# Ge3Sn2Te3S2 (Cm): adjusting strain along [010] under uniaxial stress to reach a required volume per atom

In this example, runs with PET-MAD-S 1.6 in UPET 0.3.1 are made at different settings of strain along [010] under uniaxial stress until the volume per atom of Ge3Sn2Te3S2 (Cm) lies within 0.007 Å³ of 27.209 Å³. Only the settings -2.4, -1.6, -0.8 and 0 % can be computed.

At -2.4 %, the starting point, the result is 27.189 Å³. Result so far: too low. Physical basis for the next step: stretching a crystal usually gives it more volume. Next setting: -1.6 %, giving 27.224 Å³. Neither -2.4 % nor -1.6 % gives a result within the tolerance, although these neighbouring settings bracket the target of 27.209 Å³. Of the two, -1.6 % is closer, with 27.224 Å³. Interpolating linearly between them gives about -1.94 % for the target.